Which of 11 crystals that contain iron reaches an elastic constant C44 of 149.77 GPa, within 3.00 GPa, is settled by calculation. With PET-OMat-S in UPET 0.3.1, the candidates are treated one at a time. We begin from the volume per atom of the candidates, available from earlier calculations and listed below.

```
candidate	structure	volume per atom (Å³)
GaFe6Pt	P4/mmm	12.54
FeSi	P2_13	10.99
Al3Fe3S4O4	R3m	13.99
Fe6PtGe	P4/mmm	12.46
Fe6Ni5Pt	P4/mmm	11.73
MnFeGe4	I422	14.68
ScHfFe4	F-43m	14.07
Fe4Ni3Pt	I4/mmm	11.96
MnFeCo3Ni3	P-4m2	11.10
Y2MnFeO6	P-6m2	12.91
Ti3FeSi4	R3	14.20
```

The choice is guided by what earlier results show for crystals that contain iron: a larger volume per atom usually comes with a lower elastic constant C44. We begin with Ti3FeSi4 and obtain 34.43 GPa. This is too low, so the next candidate should have a smaller volume per atom: FeSi, with a volume per atom of 10.99 Å³. It gives 150.52 GPa. The calculation for FeSi gives 150.52 GPa, which meets the target. In all, two runs were needed.